This search covers 9 crystals of the Cu3Au type that contain tin. The aim is a maximum zone-centre phonon frequency without LO shift of 263 cm⁻¹, with a tolerance of 3 cm⁻¹, and the maximum zone-centre phonon frequency without LO shift is computed with PBEsol in VASP 6.6.1 for one candidate at a time.

Below is the mean atomic mass of each candidate, which is available before any of the new calculations.

```
candidate,mean atomic mass (u)
AuSn3,138.28
Zn3Sn,78.71
CaSn3,99.05
BaSn3,123.37
Ni3Sn,73.70
Pt3Sn,175.99
Cu3Sn,77.34
MgSn3,95.11
Pd3Sn,109.49
```

Earlier results for crystals of the Cu3Au type that contain tin show that those with a higher mean atomic mass mostly have a lower maximum zone-centre phonon frequency without LO shift. We use this to guide the choice of candidates.

We started with Pt3Sn, which gives 177 cm⁻¹.

That is too low, so the next candidate should have a lower mean atomic mass. We chose Pd3Sn, whose mean atomic mass is 109.49 u, and it gives 207 cm⁻¹.

Too low. We therefore moved to a lower mean atomic mass and took Ni3Sn, with 73.70 u. It yields 262 cm⁻¹.

This is within the tolerance, so this crystal is the one sought.